At what biaxial strain in the (110) plane does the mean nearest-neighbour distance of Ba2ZrTiO6 (Fm-3m) reach 2.1552 Å, to within 0.0010 Å? We answer this with calculations using rigid-ion Morse in LAMMPS 22 Jul 2025. Only the settings -1.6, -0.8, 0, +0.8 and +1.6 % are open to calculation, and no values in between can be tried.

The search opens with a run at 0 %, which gives 2.1796 Å. So far the value is too high. Physics gives a clear hint here: stretching a crystal usually moves its atoms apart. Following that hint, we move to -0.8 % and obtain 2.1671 Å. A linear estimate from the last two runs puts the target near -1.56 %. The nearest setting we can use is -1.6 %, and it gives 2.1548 Å. This is within the tolerance, and the search ends here after three runs.

To keep track of the procedure, the table below shows every run in turn, from the first to the last.

| strain (%) | mean nearest-neighbour distance (Å) |
|---|---|
| 0 | 2.1796 |
| -0.8 | 2.1671 |
| -1.6 | 2.1548 |